Target: a lattice parameter c of 5.57 Å, within 0.01 Å, for PdIrGe (P6_3/mmc). Setting varied: pressure. Method: PET-MAD-S 1.6 in UPET 0.3.1. Only the settings 0, 4, 8 and 16 GPa can be computed.

The first run, at 0 GPa, gives 5.61 Å.

It is known that pressure usually shortens the lattice parameters. The value so far is too high, so the search continues with 4 GPa, which yields 5.57 Å.

This meets the target: at 4 GPa, the value is 5.57 Å, after two runs.